## Biaxial strain in the (0001) plane as a means of setting the density of GaN (wurtzite)

The aim is to find the biaxial strain in the (0001) plane that brings the density of GaN (wurtzite) to 5.64 g/cm³ with a tolerance of 0.01 g/cm³. Calculations are carried out at the PBEsol level in GPAW. No settings other than 0, +1, +2 and +3 % were included in the calculations.

The search begins at 0 %, where the value is 5.88 g/cm³.

The result to date is too high. It is established that stretching a crystal usually lowers its density, so the search continues with +1 %, for which a value of 5.80 g/cm³ is obtained.

A linear estimate based on the last two runs places the target near +3.0 %. The closest setting available is +3 %, which yields 5.64 g/cm³.

Agreement with 5.64 g/cm³ is thus achieved within the tolerance, concluding the search after three runs.

A chronological summary of all runs discussed above is provided in the table that follows.

| strain (%) | density (g/cm³) |
|---|---|
| 0 | 5.88 |
| 1 | 5.80 |
| 3 | 5.64 |